## Finding the strain along [100] under uniaxial stress that gives Ti2AlCu (P2_1/m) the wanted density

To find the strain along [100] under uniaxial stress that brings the density of Ti2AlCu (P2_1/m) to 5.112 g/cm³, within a tolerance of 0.005 g/cm³, a sequence of r2SCAN calculations was run with VASP. Because runs can be performed only at -2.4, -1.2, 0, +1.2 and +2.4 %, the discussion that follows is confined to these settings.

At 0 %, the initial calculation yields 5.089 g/cm³.

The result so far was too low, and since stretching a crystal usually lowers its density, the next run used -1.2 %, which gave 5.114 g/cm³.

As this result falls within the tolerance around the target of 5.112 g/cm³, the search stopped at this point.

Interpolated between the runs, the setting for a value of precisely 5.112 g/cm³ is about -1.10 %.